Target volume per atom: a search among crystals of two elements

We are looking among 14 crystals of two elements for one with a volume per atom of 9.4 Å³, give or take 1.0 Å³. Candidates are calculated one by one with LDA in the unnamed plane-wave code. For reference, the known values of mean atomic mass are:

| candidate | mean atomic mass (u) |
|---|---|
| CrO2 (rutile) | 28 |
| TaSi2 (P6_222) | 79 |
| CsH (I4/mmm) | 67 |
| SnSe (Cmmm) | 99 |
| Si3N4 (Fd-3m) | 20 |
| C3N4 (R3m) | 13 |
| Al2O3 (P-3m1) | 20 |
| TiRh (CsCl type) | 75 |
| ZrSe2 (CdI2 type) | 83 |
| NaGa4 (I4/mmm) | 60 |
| WSi2 (P6_222) | 80 |
| LaBi (rock salt) | 174 |
| SiO2 (Fddd) | 20 |
| MnPt (P4/mmm) | 125 |

Within crystals of two elements, the volume per atom is mostly larger when the mean atomic mass is higher, based on earlier results. We lean on that here.

We start with SnSe. Its volume per atom is 25.1 Å³. That is too high, so we move to a crystal with a lower mean atomic mass: C3N4, at 13 u. It gives 8.5 Å³. This crystal fits the requirement, which wraps up the search after two runs.